The search looked for a change in volume per atom of 1.504 %, within 0.100 %, among 12 point defects in crystals that contain antimony. Each candidate was calculated in turn in VASP at the PBE+D3(BJ) level.

The distance to the site's neighbours of each candidate, known from earlier calculations, was as follows.

| candidate | crystal structure | defect | mean distance to neighbours (Å) |
|---|---|---|---|
| Sb2SeSI2 | Pmn2_1 | Cd-doped, cell of 24 atoms | 2.72 |
| Bi2Sb4Te9 | P-3m1 | 3.7% As | 2.97 |
| InSb3Te4Se2 | P1 | P-doped, cell of 30 atoms | 2.63 |
| BiSb3Te4S2 | Cm | Mg-doped, cell of 30 atoms | 2.56 |
| BiSbTe2S | R3m | Br-doped, cell of 35 atoms | 3.14 |
| Sb2TeSe2 | R3m | Bi-doped, +3% biaxial strain in the (0001) plane, cell of 35 atoms | 3.05 |
| Sb2Se3 | Pnma | 8.33% As | 2.74 |
| BiSbTe3 | R-3m | I-doped, cell of 30 atoms | 3.22 |
| Sb2TeSeS | R3m | Br-doped, −1.5% biaxial strain in the (0001) plane, cell of 35 atoms | 3.07 |
| Sb2As2Te3Se3 | R3m | Bi-doped, cell of 30 atoms | 2.98 |
| BiSbTe2Se | R3m | S-doped, cell of 35 atoms | 2.98 |
| ScSbTe2Se | R3m | 25% Cl | 2.71 |

The choice of candidates followed earlier results for point defects in crystals that contain antimony, in which a larger distance to the site's neighbours mostly came with a larger change in volume per atom.

Bi-doped Sb2As2Te3Se3 was calculated first. Its change in volume per atom was 0.969 %. The result was too low, so a crystal with a larger distance to the site's neighbours was taken next: Br-doped Sb2TeSeS, whose distance to the site's neighbours is 3.07 Å. It gave 1.507 %. This crystal matched the target of 1.504 %, and the search was ended after two runs.